Finding the biaxial strain in the (0001) plane that gives GaAlN2 (P3m1) a target volume per atom

This search asks at which biaxial strain in the (0001) plane the volume per atom of GaAlN2 (P3m1) reaches 10.6 Å³, within 0.1 Å³. PBE calculations in VASP answer it. Runs exist only at the following settings: -3.6, -2.4, -1.2 and 0 %.

At -2.4 %, the first calculation yields 10.8 Å³.

The value so far is too high. Since stretching a crystal usually gives it more volume, the search moves to -3.6 %, which gives 10.6 Å³. This lies within the tolerance, so the search stops.